**Screening crystals of space group Pmc2_1 that contain oxygen for a chosen Young's modulus**

Which of 14 crystals of space group Pmc2_1 that contain oxygen has a Young's modulus of 140 GPa, within 6 GPa? The search answers this by calculating one candidate at a time with MACE-MPA-0 in MACE.

Previous calculations provide the mean nearest-neighbour distance of all candidates. The table below lists them.

| candidate | mean nearest-neighbour distance (Å) |
|---|---|
| HfMoO5 | 1.86 |
| HfVO4 | 1.88 |
| AlCoNO | 1.87 |
| ZrNbO4 | 2.10 |
| BaSc2ZrO6 | 2.16 |
| SrSc2ZrO6 | 2.13 |
| YNbO4 | 2.07 |
| HfWO5 | 1.87 |
| Mg2AgBiO4 | 2.08 |
| CdCuGeO4 | 2.01 |
| InAgSnO4 | 2.15 |
| Zn2AgBiO4 | 2.09 |
| SrSc2NbO6 | 2.13 |
| SrSc2HfO6 | 2.12 |

Within crystals of space group Pmc2_1 that contain oxygen, the Young's modulus is mostly higher where the mean nearest-neighbour distance is larger. This rule from earlier results directs the search.

SrSc2ZrO6 is calculated first. It gives 182 GPa. The target is lower than this. A smaller mean nearest-neighbour distance is needed. YNbO4, with 2.07 Å, yields 139 GPa. This is within the tolerance. This crystal is the one sought.